## Tuning the maximum zone-centre phonon frequency without LO shift of AlGaSbAs (P3m1) by biaxial strain in the (0001) plane

At which biaxial strain in the (0001) plane does the maximum zone-centre phonon frequency without LO shift of AlGaSbAs (P3m1) reach 330.01 cm⁻¹, within 2.00 cm⁻¹? Calculations with PBEsol in GPAW 26.7.0 answer this. Calculations can be done at -2, -1, 0, +1 and +2 % and at no other setting.

Starting at -2 %, the result is 342.14 cm⁻¹. A value that is too high at the outermost setting leaves a single direction open. The search therefore continues with -1 % and obtains 333.50 cm⁻¹. The last change went the right way without reaching the target. Continuing to 0 % gives 324.49 cm⁻¹. Since -1 % and 0 % are neighbours and their results bracket 330.01 cm⁻¹ without either falling within the tolerance, the search stops here. Of the two, -1 % is closer, at 333.50 cm⁻¹, and a straight line between them meets the target at about -0.6 %.

All runs described in this section are collected in the following table in the order they were carried out.

```
strain (%),"max. phonon at Γ, no LO shift (cm⁻¹)"
-2,342.14
-1,333.50
0,324.49
```